Matching a wanted minimum direct gap among crystals that contain silicon

The task is to find, among 14 crystals that contain silicon, a crystal whose minimum direct gap is 5.222 eV to within 0.300 eV. Each candidate is calculated in turn with GLLB-SC, using GPAW 26.7.0. All calculations start from structures that were relaxed with PBEsol in a previous step. For each candidate we already know the mean atomic mass, as listed below.

| candidate | mean atomic mass (u) |
|---|---|
| Si3Ge (Pmn2_1) | 39.22 |
| Sc2TiSiO7 (Cm) | 25.26 |
| Si2GeN4 (Pm) | 26.40 |
| SiGe (Cm) | 50.36 |
| ZrSi2C3 (P6_3mc) | 30.57 |
| Si3Ge3N8 (C2) | 29.59 |
| ZrHfSi2O8 (I-4) | 37.82 |
| Si3N4 (P31c) | 20.04 |
| Si3Ge3N8 (Pm) | 29.59 |
| Si5GeN8 (F-43m) | 23.22 |
| SnSiO4 (P6_3) | 35.13 |
| SiSnSe4 (C2) | 77.11 |
| Zr3Si3N8 (R3) | 33.57 |
| SiGeO4 (I4_1md) | 27.45 |

Since earlier results for crystals that contain silicon show that those with a higher mean atomic mass mostly have a smaller minimum direct gap, we let the mean atomic mass guide our choice.

We begin the search with Si3Ge, obtaining a minimum direct gap of 1.043 eV. Too low. A crystal with a lower mean atomic mass should bring us closer, so we try Si3N4 with 20.04 u, which gives 7.423 eV. A straight line through the last two results puts the target at a mean atomic mass of about 26.66 u. Nearest remaining: Si2GeN4 (26.40 u), which gives 5.856 eV. The result lies above the target. Following the rule of thumb, we pick a crystal whose mean atomic mass is higher, namely ZrSi2C3 (30.57 u), and obtain 1.517 eV. From the last two results, a linear estimate gives a mean atomic mass of roughly 27.01 u. Among the candidates left, SiGeO4 is nearest with 27.45 u. The result is 5.280 eV. That makes this crystal the one sought, and no further candidates need to be checked.